We sought the share of Al replaced by As at which AlAgO2 (P6_3/mmc) had a lattice parameter a of 2.900 Å, within 0.003 Å, and answered the question with r2SCAN in the unnamed code. No settings other than 0, 5.56, 12.5 and 25 % could be used for the runs.

A first run was made at 0 %. It gave 2.880 Å.

The opening run sat at the limit of the available settings and fell short of the target. With every remaining setting lying on one side, 12.5 % followed and gave 2.924 Å.

A straight line through the two most recent runs met the target at roughly 5.7 %. Since 5.56 % was the nearest available setting, it was taken next. It gave 2.899 Å.

With this value inside the tolerance, the search was complete after three runs.

For reference, every run of this search is collected below in chronological order.

| share replaced (%) | a (Å) |
|---|---|
| 0 | 2.880 |
| 12.5 | 2.924 |
| 5.56 | 2.899 |